The question: at which pressure does the change in volume per atom of CaMg2Sb2 (P-3m1) reach -9.86 %, within 0.40 %? We answer it with LDA calculations in GPAW 26.7.0. The setting is limited to a fixed set. It can take 2, 4, 6 and 8 GPa, and nothing in between.

Starting at 4 GPa gives -7.18 %. The result lies above the target. To see which way to move, we run at 6 GPa. The value there is -9.98 %.

That is close enough to -9.86 %. We stop here. Between the runs, an interpolation puts exactly -9.86 % at about 5.91 GPa.